Our target is a band gap of 7.866 eV, within 0.300 eV, among 11 crystals of three elements. The band gap is calculated one crystal at a time with r2SCAN0 in the unnamed code. The crystal structures had been relaxed beforehand, using PBEsol. Each candidate's mean atomic mass is known in advance, and the table lists it.

```
candidate  structure  mean atomic mass (u)
ZrTiO4        Pmc2_1                  33.8
HfTiO4        Pmc2_1                  48.4
BPO4             I-4                  17.6
ZrHf3O8        P-4m2                  62.9
Si4PbC5        I-4m2                  38.0
In5As4P          I-4                  90.5
Sc3AlN4         Pmmm                  27.2
AlPO4            I-4                  20.3
LaAlO3          R-3c                  42.8
GaInN2          R-3m                  53.1
Na2TiO3         C2/c                  23.6
```

The choice is guided by earlier results for crystals of three elements, in which those with a higher mean atomic mass mostly have a smaller band gap.

Starting with Sc3AlN4, we get 2.340 eV. Below the target, so we choose BPO4, whose mean atomic mass of 17.6 u is lower, and obtain 10.559 eV. A straight line through the last two results puts the target at a mean atomic mass of about 20.7 u. Of those left, AlPO4 comes nearest (20.3 u), and it gives 8.667 eV. That is too high, so next we take a crystal with a higher mean atomic mass: Na2TiO3, whose mean atomic mass is 23.6 u. It gives 6.113 eV. Let's close this search. Our rule and the runs so far tell us the right crystal should sit between 20.3 u and 23.6 u in mean atomic mass. There is no remaining candidate in that interval. Of everything we computed, AlPO4 came closest, with 8.667 eV.